**On the strain along [11-20] under uniaxial stress at which ZrSe2 (CdI2 type) attains a set maximum zone-centre phonon frequency without LO shift**

For ZrSe2 (CdI2 type), the strain along [11-20] under uniaxial stress is varied until the maximum zone-centre phonon frequency without LO shift equals 251.97 cm⁻¹ within 0.90 cm⁻¹. All runs use LDA in SIESTA 5.4.2. Only the settings -4.5, -3, -1.5 and 0 % can be used for runs.

The first run is made at −1.5 %. Result: 253.93 cm⁻¹. The value is too high, and the direction to go is not yet clear. A second run at −4.5 % gives 260.29 cm⁻¹.

A linear estimate from the last two runs puts the target near −0.6 %. The closest setting available is 0 %, which gives 249.52 cm⁻¹. No setting meets the target. The results for the neighbouring settings −1.5 % and 0 % bracket 251.97 cm⁻¹, yet both fall outside the tolerance. −1.5 % comes closest, at 253.93 cm⁻¹. A straight line between the two results reaches the target near −0.8 %.